Among 14 crystals that contain tungsten, one is sought whose density is 10.8 g/cm³, within 0.4 g/cm³. Each candidate is calculated in turn, using PBEsol in GPAW 26.7.0.

The table below lists the mean atomic mass of each candidate. These values are already known.

```
candidate,structure,mean atomic mass (u)
CoW4P,P4/mcc,138
TaPt2WTe8,P2/m,148
ZrWO5,Pmn2_1,51
TiW4,R-3m,157
TaWSi2,R-3m,105
Ti3Ru7W3,R3m,108
WSiC2,P3m1,59
W3Si4Ge2,C2/m,90
Hf3TaWC5,Imm2,96
Co2WSnO7,Cm,48
HfW,P4/mmm,181
WMoN,R3m,98
TaWMo,P3m1,154
RuW3,Cu3Au type,163
```

Earlier work on crystals that contain tungsten gives a rule. A higher mean atomic mass mostly means a higher density. The search follows this rule.

The first candidate is HfW. Its density comes out as 16.5 g/cm³. The value is too high. So the search moves to a lower mean atomic mass. The next candidate is Ti3Ru7W3 (108 u), which gives 12.1 g/cm³. On a straight line through the last two points, the target lies at a mean atomic mass of about 86 u. W3Si4Ge2, with 90 u, is nearest among those left. Its result is 10.7 g/cm³. That matches the target. No further crystal needs to be checked.